Calculations with PBEsol in VASP 6.6.1 are carried out at several settings of biaxial strain in the (100) plane in order to determine where the volume per atom of TiPd (Pmma) reaches 15.272 Å³, within 0.030 Å³. Calculations are available only at the following settings: -1.2, 0, +1.2 and +2.4 %.

The first run, at 0 %, gives 15.069 Å³.

The present value is too low. As stretching a crystal usually gives it more volume, the appropriate next setting is +1.2 %. The calculation at this setting gives 15.255 Å³. The result matches the target within the tolerance, and the workflow stops after two runs.